### Finding the strain along [001] under uniaxial stress that gives Cd2HgTe2S (Imm2) a wanted uniaxial stress

For Cd2HgTe2S (Imm2), the uniaxial stress is to be brought to -0.20 GPa, within 0.04 GPa, by choosing the strain along [001] under uniaxial stress. Calculations with r2SCAN in VASP 6.6.1 at different settings settle the question. Calculations are available only at -1.6, -0.8, +0.8 and +1.6 %, so the answer has to be chosen from among these settings.

At -1.6 %, the first run gives a value of -0.33 GPa.

The result up to now is too low. It is known that more stretching needs more tensile stress, so the setting should be changed in that sense, and we therefore try +0.8 %, obtaining 0.21 GPa.

Taking the last two runs as points on a straight line puts the target at roughly -1.02 %. Running at -0.8 %, as near to that as the settings allow, gives -0.17 GPa.

This meets the target of -0.20 GPa within the tolerance, which ends the search.